### Finding the biaxial strain in the (110) plane that gives Ba2ZrSnO6 (P4/mmm) a set density

The density of Ba2ZrSnO6 (P4/mmm) depends on the biaxial strain in the (110) plane. We look for the setting that gives 6.39 g/cm³, within 0.02 g/cm³. Each run uses PBEsol in VASP 6.6.1. Our data set gives results at 0, +1.2, +2.4 and +3.6 % only.

We begin with +2.4 %. This gives 6.51 g/cm³.

Here stretching a crystal usually lowers its density. Our result is too high, so +3.6 % is the sensible next step. It yields 6.39 g/cm³.

The result is within the tolerance, so no further run is needed.